Which of 12 crystals of three elements has a band gap of 2.368 eV, within 0.100 eV? The band gap is calculated for one candidate at a time with r2SCAN+D4 in VASP 6.6.1. The crystal structures were relaxed with PBE before these calculations. Already available for all candidates is the mean atomic mass, listed here.

| candidate | structure | mean atomic mass (u) |
|---|---|---|
| MgZnO2 | P-4m2 | 30 |
| GaCuO2 | Cmmm | 41 |
| Zn2TeSe | P3m1 | 84 |
| Cd2BiCl | R3m | 117 |
| Cd5Se2S3 | R-3m | 82 |
| CaMgH4 | P2_1/m | 11 |
| Zn7Se5S2 | R3m | 65 |
| Cs6I4O | R-3c | 120 |
| InBSb2 | P-4m2 | 92 |
| Mg2As2O7 | C2/m | 28 |
| MgZnO2 | P3m1 | 30 |
| Li2Au3Cl6 | C2/m | 74 |

Guiding the choice is a trend seen in earlier results for crystals of three elements: a higher mean atomic mass mostly goes with a smaller band gap.

First comes Cd2BiCl, whose band gap comes out as 0.000 eV. Too low. Moving to a lower mean atomic mass, the next choice is GaCuO2 (41 u), which yields 0.000 eV. Since the result is too low, the next candidate has a lower mean atomic mass. CaMgH4, with 11 u, gives 2.822 eV. Linear estimate from the last two results: a mean atomic mass of about 16 u. Nearest among those left is Mg2As2O7 with 28 u. Its result is 3.695 eV. With Mg2As2O7, the result moved away from the target, so factors other than the mean atomic mass play a part. The search goes on. The next candidate, MgZnO2 (P-4m2), has a higher mean atomic mass (30 u), as the last result was too high. It gives 2.403 eV. Since the result falls within the tolerance of the target, this crystal is the answer and the search ends.